The task is to identify which of 10 crystals of space group Fm-3m has a mean nearest-neighbour distance of 2.187 Å within 0.030 Å. Candidates are calculated one after another with SevenNet-l3i5, using SevenNet.

The mean atomic mass of each candidate is already known and is listed in the following table.

```
candidate,mean atomic mass (u)
ScTaPb2Se6,111
NbAlPb2O6,63
Cs2AuPtF6,77
AlSn2BiO6,57
Sr2ZrFeO6,42
ScTaPb2S6,83
ScTaPb2O6,74
Sr2NiReO6,52
Pd3Sn,109
Ba2HfPbO6,76
```

Candidates were chosen with reference to earlier results for crystals of space group Fm-3m, which show that a higher mean atomic mass mostly goes with a larger mean nearest-neighbour distance.

For Sr2NiReO6, the first candidate, the mean nearest-neighbour distance is calculated to be 2.121 Å. This result is too low, so a crystal with a higher mean atomic mass is taken next: AlSn2BiO6, with a mean atomic mass of 57 u. It gives 2.121 Å. With the result below the target, NbAlPb2O6 is selected next for its higher mean atomic mass of 63 u. This yields 2.126 Å. A crystal with a higher mean atomic mass is required because the result lies below the target. ScTaPb2O6, with a mean atomic mass of 74 u, is calculated next and gives 2.191 Å. This is within the tolerance of the target, 2.187 Å, and this crystal is therefore identified as the one sought. The search ended after four runs.